Search over pressure for a chosen minimum optical phonon frequency of PbTiO3 (P4mm)

Goal: a minimum optical phonon frequency of 64.80 cm⁻¹ for PbTiO3 (P4mm), within 3.00 cm⁻¹, by adjusting the pressure. All runs use PBEsol in Quantum ESPRESSO 7.5. Calculations can be run at 0, 5, 10 and 15 GPa, but not at values in between or beyond these.

My first run is at 0 GPa and gives 92.52 cm⁻¹. Because the first run, at the end of the range, gave a value that was too high, I could only move in one direction. I chose 5 GPa and obtained 63.16 cm⁻¹. The search is complete after two runs, as the result falls within the tolerance.